Strain along [11-20] under uniaxial stress needed to reach a target volume per atom in AlIn3Sb2P2 (R3m)

We look for the strain along [11-20] under uniaxial stress at which the volume per atom of AlIn3Sb2P2 (R3m) equals 28.513 Å³, allowing a tolerance of 0.010 Å³. The answer comes from calculations with PBEsol in VASP 6.6.1. Keep in mind that runs exist only for -1, -0.5, 0, +0.5 and +1 %, so the answer must be one of these settings.

A first calculation at -0.5 % yields 28.422 Å³. Because stretching a crystal usually gives it more volume, a result that is too low tells us which side to search on. The next run uses +0.5 % and gives 28.511 Å³. That result is close enough to the target of 28.513 Å³, and no further runs are needed.